Screening of films that contain titanium for a target density of states near the Fermi level

Among 12 films that contain titanium, a crystal with a density of states near the Fermi level of 1.6 states/eV per atom, within 0.1 states/eV per atom, is sought. Candidates are calculated one after the other with PBE in GPAW.

Below, the candidates are listed together with their mean nearest-neighbour distance, known from earlier calculations.

```
candidate        crystal structure                     film  mean nearest-neighbour distance (Å)
TiTaGe2(010)                  Amm2                    7.6 Å                                 2.65
TiCu(100)                   P4/nmm                    6.2 Å                                 2.57
HfTiMo2Si4(100)                  –   8 Å, Hf at the surface                                 2.47
TiVC2(10-10)                  R-3m                    5.2 Å                                 1.94
HfTi2N3(001)                  Immm                    4.6 Å                                 2.13
ZrTi2Si3(010)                    –  13 Å, Zr at the surface                                 2.64
TiN(001)                 rock salt                    6.4 Å                                 2.06
TiW(100)                    P2_1/m                    5.5 Å                                 2.62
Ti2Mo(111)                       –  14 Å, Mo at the surface                                 2.85
TiWSi2(010)                  P-6m2                    4.5 Å                                 2.52
TiTaSi2Ge2(100)                 C2                    8.6 Å                                 2.61
TiGe2(100)                    Fddd                    3.8 Å                                 2.54
```

For films that contain titanium, it is known from earlier results that a larger mean nearest-neighbour distance mostly goes with a higher density of states near the Fermi level. Candidates are chosen with this in mind.

A first calculation was made for HfTiMo2Si4(100), giving 0.6 states/eV per atom. Since the result was too low, Ti2Mo(111) was chosen next for its larger mean nearest-neighbour distance of 2.85 Å. A value of 1.6 states/eV per atom was obtained. The result matches the target, 1.6 states/eV per atom, and this crystal is accepted. The search is completed after two runs.